Target: a mean nearest-neighbour distance of 1.7520 Å (within 0.0020 Å) for Si3N4 (P31c). The biaxial strain in the (0001) plane is varied and each setting is calculated with PBE in VASP. The entries for this crystal cover -2.4, -1.2, 0, +1.2 and +2.4 % and no other settings.

At 0 %, the starting point, the result is 1.7393 Å.
The last result is too low. As stretching a crystal usually moves its atoms apart, the next candidate is +1.2 %, whose run gives 1.7473 Å.
The last two results, joined by a straight line, point to about +1.9 %. At +2.4 %, the nearest setting, the result is 1.7560 Å.
Settings +1.2 % and +2.4 % are adjacent and their results enclose the target of 1.7520 Å. Neither lies within the tolerance, so the search ends without a match. The nearest result is 1.7560 Å, from +2.4 %. Interpolating linearly gives about +1.8 %.